## A screen of crystals that contain aluminium for a target band gap

Using r2SCAN in the unnamed plane-wave code, we went through 9 crystals that contain aluminium one candidate at a time, looking for one with a band gap of 6.96 eV, within 0.20 eV.

Earlier calculations give the mean nearest-neighbour distance for every candidate, as summarised in the following table.

| candidate | structure | mean nearest-neighbour distance (Å) |
|---|---|---|
| LaAlGe | P-6m2 | 2.7598 |
| Al2In2AsP3 | Pmm2 | 2.4396 |
| AlPt2O4 | spinel | 1.9168 |
| ScAlO3 | R-3c | 1.9111 |
| Sc2AlIn3N6 | Cm | 2.0195 |
| Ti3Al2Mo3 | R32 | 2.5642 |
| YScAl2In4N8 | Fmm2 | 2.1955 |
| LuYAl2O6 | I-42m | 1.9553 |
| Al2SiO5 | C2/c | 1.7787 |

Earlier work on crystals that contain aluminium shows that their mean nearest-neighbour distance and band gap mostly move in opposite directions: a larger mean nearest-neighbour distance tends to mean a smaller band gap. This informs our choice.

The search starts with Sc2AlIn3N6, which gives 1.59 eV. The value lies below the target, so we move to Al2SiO5, whose smaller mean nearest-neighbour distance of 1.7787 Å should help. It gives 6.89 eV. This is close enough to 6.96 eV to satisfy the tolerance, and we take this crystal as the result.